The task is to find the biaxial strain in the (010) plane at which TiTa2VC4 (Pmmm) has a volume per atom of 10.54 Å³, within 0.03 Å³. The calculations use PBEsol in GPAW. The available settings are limited to -1.6, -0.8, 0, +0.8 and +1.6 %.

The first run is at 0 % and gives 10.27 Å³.

So far the value is too low. It is known that stretching a crystal usually gives it more volume. This points to +0.8 % as the next setting. The result is 10.41 Å³.

By a straight line through the last two results, the target lies at about +1.54 %. The nearest setting available is +1.6 %. There the result is 10.55 Å³.

This meets the target of 10.54 Å³. The search took three runs.

All runs are listed below in the order they were made.

```
strain (%)  volume per atom (Å³)
0                          10.27
0.8                        10.41
1.6                        10.55
```